Among 11 crystals of space group P3m1 that contain nitrogen, which one reaches a basal-plane lattice thermal conductivity at 300 K of 106.19 W/(m K) within 3.00 W/(m K)? r2SCAN calculations in the unnamed code test one candidate at a time.

The table lists the known mean atomic mass of every candidate.

| candidate | mean atomic mass (u) |
|---|---|
| Ga7InN8 | 45 |
| AlGa7N8 | 39 |
| Al2GaInN4 | 37 |
| ScAl5N6 | 22 |
| Ga5InN6 | 46 |
| AlGaIn4N6 | 53 |
| AlGaInN3 | 42 |
| Al3Ga2InN6 | 35 |
| ScGa5N6 | 40 |
| Al5InN6 | 28 |
| ScIn5N6 | 59 |

For crystals of space group P3m1 that contain nitrogen, earlier results link a higher mean atomic mass to a lower basal-plane lattice thermal conductivity at 300 K in most cases. The choice of the next candidate follows this trend.

The calculation for AlGaInN3 comes first and yields 93.78 W/(m K).

The result is too low. A crystal with a lower mean atomic mass follows, Al2GaInN4 at 37 u, and gives 107.94 W/(m K).

This is the crystal that was looked for, and the search stops here.